Calculations with LAK, performed in VASP, are used to find the strain along [001] under uniaxial stress that brings the density of states near the Fermi level of Nb3Au2 (I4/mmm) to 0.616 states/eV per atom within 0.004 states/eV per atom. Prior to these calculations, all structures had been relaxed with r2SCAN. The settings accessible to the calculations are restricted to -3, -1.5, 0, +1.5 and +3 %.

The search is started at +1.5 %, which yields 0.663 states/eV per atom. With the value too high and the direction of change not yet known, a second setting, −1.5 %, is tried. This gives 0.624 states/eV per atom.

Since the last step was in the right direction but insufficient, the setting is moved on to −3 %, giving 0.603 states/eV per atom. Neither −3 % nor −1.5 % gives a result within the tolerance of the target, although these neighbouring settings bracket 0.616 states/eV per atom. The closest result is that of −1.5 %, 0.624 states/eV per atom. By linear interpolation, the target would be reached at about −2.1 %.